**Which of the crystals that contain aluminium meets the estimated Vickers hardness requirement**

We calculate the estimated Vickers hardness of 10 crystals that contain aluminium one by one with SevenNet-0 in SevenNet until one lands within 0.1 GPa of 3.4 GPa.

We already know the bulk modulus of each candidate from earlier calculations, listed here.

| candidate | bulk modulus (GPa) |
|---|---|
| Al3InSbAs3 (Ima2) | 54.92 |
| AlGa2As3 (C222) | 61.07 |
| Al3SbAsP (Cm) | 69.65 |
| Al4BP5 (Cm) | 98.12 |
| GaAl3As4 (Pmm2) | 65.46 |
| Al2Ga3InP6 (P3m1) | 72.09 |
| Al2In3BP6 (Cm) | 72.60 |
| Al2PN (P3m1) | 90.07 |
| AlGaInSb3 (P3m1) | 41.25 |
| AlGa3SbAs3 (Pm) | 53.05 |

For crystals that contain aluminium, earlier results link a higher bulk modulus to a higher estimated Vickers hardness in most cases, and the search follows this trend.

We start with Al3SbAsP, which gives 4.2 GPa. Above target. Next comes Al3InSbAs3, with a lower bulk modulus (54.92 GPa), and the result is 3.5 GPa. The result lies within the tolerance, so this is the crystal we look for, found after two runs.